## Finding the pressure at which MgZnSeS (P3m1) reaches a target density

The question: at which pressure does the density of MgZnSeS (P3m1) reach 3.720 g/cm³, within 0.020 g/cm³? We answer it with r2SCAN calculations in VASP. Only 0, 1.5, 3 and 6 GPa can be used as settings.

We start at 0 GPa. The result is 3.671 g/cm³.

We try 1.5 GPa next, because the value is too low and pressure raises the density. The run gives 3.756 g/cm³.

Result: no setting works. 0 GPa and 1.5 GPa sit next to each other and bracket 3.720 g/cm³. Neither is close enough. The nearest is 1.5 GPa at 3.756 g/cm³. Interpolating linearly between them gives about 0.9 GPa.